Controlling the in-plane stress of HfO2 (Pnma) with the biaxial strain in the (010) plane

To find the biaxial strain in the (010) plane at which HfO2 (Pnma) has an in-plane stress of 4.7 GPa (within 1.0 GPa), I ran MACE-MPA-0+D3(BJ) calculations in MACE. Calculations can only be done at -2, -1, +1 and +2 %.

A first calculation at -1 % returns -5.1 GPa. So far the value is too low. The next setting follows from the fact that more stretching needs more tensile stress, which points to +1 %. Its result is 4.7 GPa. That is within the tolerance, so the search stops here.